### Finding the biaxial strain in the (001) plane that gives B2PN (P-4m2) a target band gap

The target is a band gap of 1.011 eV for B2PN (P-4m2), within 0.006 eV. We calculate with PBEsol in Quantum ESPRESSO to locate the biaxial strain in the (001) plane that gives it. Runs are available at -1.5, -1, -0.5 and 0 % and at no other setting.

The search begins at 0 %, which gives 1.031 eV. The opening run at the edge of the range returns a value above the target. That leaves settings on one side only, and -0.5 % comes next, with a result of 1.010 eV.

The value is close enough to the target, so the search concludes after two runs. Interpolating between the runs, we expect exactly 1.011 eV at about -0.476 %.